## Finding the biaxial strain in the (001) plane that gives Ga2O3 (C2/m) a chosen maximum zone-centre phonon frequency without LO shift

At what biaxial strain in the (001) plane does the maximum zone-centre phonon frequency without LO shift of Ga2O3 (C2/m) reach 771.1 cm⁻¹, within 1.0 cm⁻¹? Calculations with r2SCAN in the unnamed plane-wave code answer this. The choice of setting is limited to -2, -1, 0, +1 and +2 %.

A first calculation at 0 % gives 761.5 cm⁻¹. This is too low. With a single run the direction is unknown, so we test -2 % and get 773.1 cm⁻¹. The target lies between the results at -2 % and 0 %. So we try -1 %, between them. It gives 767.7 cm⁻¹. -2 % and -1 % are neighbours, and the target of 771.1 cm⁻¹ falls between their results. Neither is close enough. The better of the two is -2 %, at 773.1 cm⁻¹. Between them, a straight line crosses 771.1 cm⁻¹ at about -1.6 %.

Here are all the runs, in the order they were done.

```
strain (%)  max. phonon at Γ, no LO shift (cm⁻¹)
0                                          761.5
-2                                         773.1
-1                                         767.7
```